To find the biaxial strain in the (001) plane that brings the mean nearest-neighbour distance of Ti3NbO8 (C2/m) to 1.9861 Å (tolerance 0.0010 Å), we ran a series of PET-MAD-S 1.6 calculations in UPET. Only the settings -2.4, -1.2, 0, +1.2 and +2.4 % are accessible in the present set of runs.

A first calculation at 0 % results in 1.9732 Å.

At this stage the result was too low. It is known that stretching a crystal usually moves its atoms apart, so +2.4 % was chosen next, giving 1.9905 Å.

The runs at 0 % and +2.4 % bracket the target. An intermediate run at +1.2 % gives 1.9834 Å.

The search ended without a match. Although the target of 1.9861 Å falls between the results for +1.2 % and +2.4 %, which are adjacent settings, both lie outside the tolerance. Of the two, +1.2 % comes closest (1.9834 Å). A straight line between them reaches the target at roughly +1.7 %.

For completeness, the table below gives every run described above in chronological order.

| strain (%) | mean nearest-neighbour distance (Å) |
|---|---|
| 0 | 1.9732 |
| 2.4 | 1.9905 |
| 1.2 | 1.9834 |